At which thickness of a film with (110) faces does the electron affinity of InP (zinc blende) reach 3.848 eV, within 0.020 eV? We answer this with calculations using PBE in SIESTA 5.4.2. The geometry of each crystal comes from an earlier relaxation with PBEsol, a separate method. Runs are available at 4.2, 8.3, 12.5 and 16.6 Å and at no other settings.

To begin, we try 12.5 Å. The result is 3.776 eV. That is too low. With one run we cannot yet tell which way to go, so we try 8.3 Å next and get 3.705 eV. The last step took us further from the target, so we try 16.6 Å, on the other side. It gives 3.841 eV. That result is close enough to 3.848 eV, and we can stop.